**Which strain along [1-100] under uniaxial stress gives Ti2AlC (P6_3/mmc) the wanted mean nearest-neighbour distance**

At what strain along [1-100] under uniaxial stress does the mean nearest-neighbour distance of Ti2AlC (P6_3/mmc) come to 2.291 Å within 0.001 Å? I determined this with r2SCAN calculations in VASP 6.6.1. The available runs cover -3, -2, -1 and 0 % and nothing in between.

I start at −2 % and get 2.282 Å.

At this point the value was too low, and it is known that stretching a crystal usually moves its atoms apart. Following that, I tried −1 %, which gave 2.291 Å.

This result meets the target within the tolerance, and two runs were enough.